The target is a lattice parameter c of 14.360 Å for GaBN2 (R3m), with a tolerance of 0.010 Å. Runs with MS2 in GPAW 26.7.0 are made at different values of the pressure until it is met. No settings other than 0, 5, 10 and 20 GPa can be run.

The first setting tried is 0 GPa. It gives 14.469 Å.

Because pressure usually shortens the lattice parameters, the search can respond to a value that is too high in a definite way. It continues with 5 GPa. That run gives 14.411 Å.

Drawing a straight line through the two latest points places the target near 9.4 GPa. The run is made at 10 GPa, the nearest available setting, and gives 14.359 Å.

This meets the target of 14.360 Å within the tolerance. Three runs were needed in total.